The task is to find the pressure at which the mean nearest-neighbour distance of NiCu2Pt (C2/m) reaches 2.548 Å, within 0.001 Å. We answer this with PBE calculations in VASP 6.6.1. Calculations are available only at the following settings: 0, 1.5, 3 and 4.5 GPa.

We start at 0 GPa and obtain 2.563 Å. The current value is too high. Since pressure usually brings the atoms closer together, the next setting has to lie on the side that corrects this, which is 3 GPa. It gives 2.548 Å. That is close enough to 2.548 Å to fall within the tolerance, and the search stops after two runs.